**Sifting through crystals that contain aluminium for a given band gap**

Calculations with HSE06 in VASP 6.6.1 are made one candidate at a time, to find which of 10 crystals that contain aluminium has a band gap of 5.63 eV, within 0.20 eV. The atoms sit where a prior relaxation with PBEsol placed them.

The mean atomic mass of every candidate is already known and is listed below.

| candidate | structure | mean atomic mass (u) |
|---|---|---|
| Sc2Al2GaInN6 | P1 | 34.4 |
| Al2Ga2InP5 | I-4m2 | 46.3 |
| MgAlGaO4 | Imma | 26.4 |
| LaAlO3 | I4/mcm | 42.8 |
| Al2Ga3InSb6 | P31m | 92.4 |
| Al8Sb3AsP4 | R3m | 48.7 |
| Sc5AlN6 | Cm | 28.0 |
| LuScAl2O6 | Imm2 | 37.0 |
| Sc3AlO6 | R3 | 25.8 |
| AlMo4S8 | F-43m | 51.3 |

Among crystals that contain aluminium, a higher mean atomic mass has mostly gone together with a smaller band gap in earlier results, and that pattern guides the search.

The first candidate is Sc2Al2GaInN6, and its band gap comes out as 3.31 eV. Since the value is below the target, Sc3AlO6 follows, its mean atomic mass of 25.8 u being lower. It returns 6.29 eV. Going by a straight line through the last two results, the target should sit at a mean atomic mass of about 27.7 u. Next comes Sc5AlN6 (28.0 u), giving 1.78 eV. Below the target, then. Next in line is MgAlGaO4, chosen for its lower mean atomic mass of 26.4 u, and it gives 5.73 eV. This crystal fits, and the search ends here.